I want to find the pressure at which NbAl2 (I4/mmm) has a lattice parameter c of 9.56 Å, within 0.01 Å. For this, I run PET-OMAD-S calculations in UPET 0.3.1. I can run the calculations only at the following settings: 0, 3, 6 and 9 GPa.

I start at 0 GPa. The result is 9.72 Å. The last run left the value too high. Given that pressure usually shortens the lattice parameters, the next setting should be 3 GPa. With it I get 9.66 Å. From a straight line through the last two results, I expect the target near 8.0 GPa. At 9 GPa, the nearest setting I can use, the result is 9.56 Å. The result lies within the tolerance. I end the search after three runs.